Calculations with PBEsol in VASP 6.6.1 serve to establish the strain along [0001] under uniaxial stress at which AlGaIn2O6 (P-6m2) attains a volume per atom of 11.37 Å³, within 0.01 Å³. The available runs are restricted to the settings 0, +0.75, +1.5 and +2.25 %.

The search starts at +1.5 %, where the result is 11.32 Å³. It is known that stretching a crystal usually gives it more volume. With the present value too low, the appropriate next setting is +2.25 %, and it gives 11.36 Å³. The value is within the tolerance of the target, so the search stops here, after two runs in total.